Which of 13 crystals of space group R-3m has a formation energy of -0.4233 eV/atom, within 0.0600 eV/atom? To find out, I calculated the formation energy with PBEsol in the unnamed plane-wave code for one candidate after another.

Here are the candidates with their mean nearest-neighbour distance, as found in earlier calculations:

```
candidate  mean nearest-neighbour distance (Å)
BaPbO2                                  2.2973
GaAgO2                                  2.0169
Ti4VC5                                  2.1205
GaIn4N5                                 2.2708
LiAsSe2                                 2.6972
HgPb3Se4                                2.9782
TiNiSi4                                 2.3519
TaCrN2                                  2.0925
ZrSn3Te8                                2.9165
NbCrN2                                  2.0850
TaNb3N4                                 2.1816
CoCu3                                   2.4888
LuNbC2                                  2.2705
```

Earlier results show that, among crystals of space group R-3m, a larger mean nearest-neighbour distance mostly goes with a higher formation energy. This guided which candidate I tried next.

I calculated BaPbO2 first. The result was -1.4933 eV/atom. The value lies below the target, so I went on to HgPb3Se4, whose mean nearest-neighbour distance is larger (2.9782 Å). It gave -0.4176 eV/atom. The value is close enough to -0.4233 eV/atom, so this crystal is the one I wanted, found after two runs.